At which shear strain between [100] and [010] does the minimum direct gap of BaSrHf2O6 (Imm2) reach 5.63 eV, within 0.01 eV? We answer this with calculations using HSE06@PBE in GPAW. The structures used here were relaxed beforehand with r2SCAN, another method. Runs are available at 0, +1.12, +2.25 and +3.38 % and at no other settings.

The first run, at +2.25 %, gives 5.61 eV.

Since the value is too low and one run gives no direction, we probe at +1.12 %. This gives 5.66 eV.

The search ends without a match. The settings +1.12 % and +2.25 % sit next to each other, and the target of 5.63 eV falls between their results, yet both miss the tolerance. Of the two, +2.25 % comes closest with 5.61 eV. If we draw a straight line between the two results, it meets the target at roughly +1.8 %.